This search looked for the pressure that brought the mean nearest-neighbour distance of Ti8C5 (R-3m) to 2.1055 Å, with a tolerance of 0.0020 Å, using GFN1-xTB in tblite 0.8.0. The set of settings at which runs could be made was restricted to 0, 4, 8, 12 and 16 GPa.

The search began at 0 GPa, which gave 2.1279 Å.
Because pressure usually brings the atoms closer together, a result that was too high indicated which side to search next. The workflow ran 4 GPa and obtained 2.1164 Å.
A linear estimate from the last two runs put the target at about 7.8 GPa, so the next run was made at the nearest available setting, 8 GPa. It gave 2.1058 Å.
This was within the tolerance of the target, and the search ended after three runs.